Which of 13 crystals of space group Pmm2 that contain silicon has a mean nearest-neighbour distance of 2.581 Å, within 0.020 Å? The candidates are calculated one by one with PET-OMat-S in UPET 0.3.1.

For all candidates, the mean atomic mass is available beforehand. The values are as follows.

| candidate | mean atomic mass (u) |
|---|---|
| HfVW2Si4 | 88.7 |
| HfTiMo2Si4 | 66.3 |
| Ni6Si5Ge | 47.1 |
| Si5Ge3 | 44.8 |
| TiNbW2Si4 | 77.6 |
| HfSi3Ge3C | 61.6 |
| ZrHf2NbSi4 | 81.7 |
| Co5Ru3Si2Ge2 | 66.6 |
| Hf5Ta3Si8 | 103.7 |
| SiSn4C3 | 67.4 |
| HfTi4Ta3Si8 | 71.1 |
| Ni2PtSi2Ge | 73.5 |
| ZnAg6Si | 92.6 |

In earlier results for crystals of space group Pmm2 that contain silicon, the mean atomic mass and the mean nearest-neighbour distance mostly rise together: a higher mean atomic mass goes with a larger mean nearest-neighbour distance. This is used to select candidates. The first candidate is ZrHf2NbSi4, whose mean nearest-neighbour distance comes out as 2.678 Å. As the value exceeds the target, the next candidate is chosen with a lower mean atomic mass. This is Ni2PtSi2Ge (73.5 u), which yields 2.342 Å. A straight line through the last two results puts the target at a mean atomic mass of about 79.3 u. TiNbW2Si4 comes nearest among those left, at 77.6 u. It gives 2.581 Å. This crystal is the one looked for, and no further candidates need to be examined.